Search over the pressure for a desired mean nearest-neighbour distance of Co2PI (P-6m2)

This search looks for the pressure that brings the mean nearest-neighbour distance of Co2PI (P-6m2) to 2.390 Å, with a tolerance of 0.004 Å, using PBE calculations run in SIESTA. We were able to run the calculations at 0, 5, 10 and 15 GPa, and at no other settings.

A first calculation at 0 GPa gives a value of 2.419 Å. Because pressure usually brings the atoms closer together, a result that is too high tells us which side of the range to try next. We therefore choose 5 GPa and obtain 2.390 Å. This is within the tolerance of the target, so the search ends here.